The target is a lattice parameter c of 3.4138 Å for H4C9N2O (C2/m), with a tolerance of 0.0200 Å. We vary the pressure and compute each setting with HSE06+D3 in VASP 6.6.1. We restrict the calculations to the settings 0, 2, 4 and 6 GPa, since the setup admits no others.

The first run, at 0 GPa, gives 3.8240 Å. So far the value is too high. We know that pressure usually shortens the lattice parameters. The next run therefore uses 4 GPa and returns 3.4964 Å. The direction is right and the step too small. We run next at 6 GPa, which yields 3.4090 Å. With this result inside the tolerance around the target of 3.4138 Å, the search concludes after three runs. We interpolate between the runs and find 3.4138 Å at about 5.89 GPa.